We search for the biaxial strain in the (001) plane at which the volume per atom of Zr3TiPt4Si4 (Pm) reaches 16.41 Å³ within 0.03 Å³, using PET-MAD-S 1.6 calculations in UPET. The available settings are limited to -1, 0, +1 and +2 %.

We start at 0 % and obtain 16.00 Å³. We know that stretching a crystal usually gives it more volume. As the present value is too low, the search continues with +2 % and obtains 16.40 Å³. This satisfies the tolerance, and the search concludes.